Which of 12 crystals of space group R-3m that contain rhodium has a Fermi velocity of 4.317 ×10⁵ m/s, within 0.080 ×10⁵ m/s? To find out, the Fermi velocity is calculated for one candidate at a time with PBE in FLEUR. The structures used here were not relaxed with the same method but had been relaxed beforehand with PBEsol. The following table gives the known mean atomic mass of each candidate.

```
candidate  mean atomic mass (u)
CoRh                         81
Co2RhRu                      80
TiRh                         75
Co2NiRh                      70
NaRhO2                       39
Co2RhIr                     103
AlCo2Rh                      62
RhRu                        102
Co2PtRh                     104
NiRh                         81
CuRh                         83
PtRh                        149
```

In earlier results for crystals of space group R-3m that contain rhodium, a higher mean atomic mass has mostly been accompanied by a higher Fermi velocity. We use this trend to decide which of the candidates to examine.

The first candidate is Co2PtRh, and its Fermi velocity comes out as 3.374 ×10⁵ m/s. Being below the target, the result points toward a higher mean atomic mass, so we calculate PtRh (149 u) and find 4.351 ×10⁵ m/s. This crystal is therefore the one the search was looking for.